Among 12 crystals of space group P3m1, one with an effective hole mass of 0.66 mₑ, within 0.02 mₑ, is sought. Candidates are calculated one at a time with PBE in Quantum ESPRESSO. Earlier calculations supply the following values of minimum direct gap:

| candidate | minimum direct gap (eV) |
|---|---|
| Al6SbAs2P3 | 0.42 |
| LaLu2ScO6 | 3.85 |
| Zn2Be2SeS3 | 2.06 |
| ZnBeCdTe3 | 1.07 |
| Si2SnC3 | 1.60 |
| Sc2InBN4 | 1.06 |
| YAl2BN4 | 2.11 |
| Al5BN6 | 4.02 |
| YAl2InN4 | 1.41 |
| Al7InN8 | 1.43 |
| AlIn5P6 | 0.70 |
| Ti3Pt3SiGe2 | 1.33 |

Among crystals of space group P3m1, a larger minimum direct gap mostly goes with a larger effective hole mass, according to earlier results. The search uses this. The first candidate is LaLu2ScO6, with an effective hole mass of 1.40 mₑ. This is above the target. A candidate with a smaller minimum direct gap should help, and Ti3Pt3SiGe2 has one, at 1.33 eV. Its result is 0.68 mₑ. After two runs, Ti3Pt3SiGe2 reaches the target with 0.68 mₑ.